The Fermi velocity of Ti2O (CdI2 type) as a function of the biaxial strain in the (0001) plane

To determine the biaxial strain in the (0001) plane at which Ti2O (CdI2 type) attains a Fermi velocity of 3.64 ×10⁵ m/s, within 0.01 ×10⁵ m/s, a series of PBEsol calculations was carried out in VASP. Only the settings 0, +0.5, +1 and +1.5 % can be examined, as the runs are restricted to these values.

The first calculation, at 0 %, gives 3.69 ×10⁵ m/s. With the first run placed at one end of the range of settings and its result too high, the remaining candidates all lay on one side, and the following run, at +0.5 %, gave 3.64 ×10⁵ m/s. This is close enough to the target of 3.64 ×10⁵ m/s, and the search ended after two runs.